### Search over biaxial strain in the (0001) plane for a chosen mean nearest-neighbour distance of Ga2Ge2Te5 (P-3m1)

Search over biaxial strain in the (0001) plane for Ga2Ge2Te5 (P-3m1): the mean nearest-neighbour distance should come to 2.8075 Å within 0.0030 Å. Calculations: LDA, CP2K. Calculations can be done at -2.4, -1.2, 0, +1.2 and +2.4 % only.

Starting at 0 %, the result is 2.7930 Å.

The last result is too low, and stretching a crystal usually moves its atoms apart. The next run therefore uses +1.2 % and gives 2.8074 Å. This meets the target within the tolerance, and no further runs are needed.